**Screening crystals of space group P4/nmm by shear modulus**

Target: a shear modulus of 19 GPa, within 3 GPa. The candidates are 12 crystals of space group P4/nmm. We run PBEsol calculations in VASP 6.6.1, one crystal after another. Earlier calculations cover the volume per atom of each candidate. The values are collected in this table.

```
candidate,volume per atom (Å³)
ScCuAs2,16.40
YTiSn,23.26
BaLiTeF,23.80
CaHF,13.17
TaNb,17.56
YTiGa,20.93
TaPd,16.11
SrMgSi,25.19
NbSiBi,19.10
ZrCoGe2,15.63
BaHI,27.37
ZrTiGe,17.94
```

We pick candidates using earlier results for crystals of space group P4/nmm. In that group, a larger volume per atom mostly means a lower shear modulus.

1. The first candidate is CaHF. Its shear modulus comes out as 37 GPa.
2. Too high. We move to a larger volume per atom and try ScCuAs2 (16.40 Å³). The result is 56 GPa.
3. The result for ScCuAs2 does not follow the trend. The volume per atom is not the only thing that counts. Since the value is too high, we look for a larger volume per atom. YTiSn has 23.26 Å³. It gives 37 GPa.
4. This is too high. So we pick a crystal with a larger volume per atom: BaHI, at 27.37 Å³. It gives 17 GPa.

This is the crystal the search was after. It took four runs to find it.